The question is which pressure gives RuPbO3 (cubic perovskite) a volume per atom of 12.491 Å³, allowing a deviation of 0.030 Å³. I answer it with MACE 0.3.16, at the MACE-MPA-0 level. Only the settings 0, 2.5, 5, 7.5 and 10 GPa are open to calculation.

The run at 0 GPa comes first and gives 12.840 Å³. With the value too high at this point, I use the fact that pressure lowers the volume per atom. Accordingly I run 2.5 GPa next, which gives 12.654 Å³.

A linear estimate from the last two runs puts the target near 4.7 GPa. I run at 5 GPa, the closest available setting, and get 12.485 Å³. With this value inside the tolerance, the search is complete after three runs.